# Screening of crystals that contain lanthanum for a chosen band gap

Which of 10 crystals that contain lanthanum has a band gap of 0.8 eV, within 0.2 eV? We calculate band gap for one candidate at a time, at the HSE06 level with VASP. Crystal structures were relaxed beforehand with PBE.

Each candidate's mean atomic mass, available beforehand, is tabulated below.

```
candidate          mean atomic mass (u)
LaAgSO (P4/nmm)                   73.71
LaGa3B4O12 (R32)                  29.17
La3ScO6 (R3)                      55.77
BaLa3Sb3S (P-6m2)                118.93
La2SnPbO6 (R-3)                   69.97
LaTaSi2O8 (I-4m2)                 42.00
LaSc2AlO6 (R3)                    35.18
LaScSi2O7 (C2)                    32.00
LaMg2TaO6 (C2/m)                  46.45
Ba2LaNbO6 (C2/m)                  60.25
```

Guided by earlier results for crystals that contain lanthanum, in which a higher mean atomic mass mostly accompanies a smaller band gap, the search picks candidates accordingly.

For Ba2LaNbO6, the first candidate, the calculated band gap is 4.5 eV. Next is BaLa3Sb3S, whose mean atomic mass of 118.93 u is higher. Its result is 0.9 eV. Since this agrees with the target of 0.8 eV, the search ends with this crystal.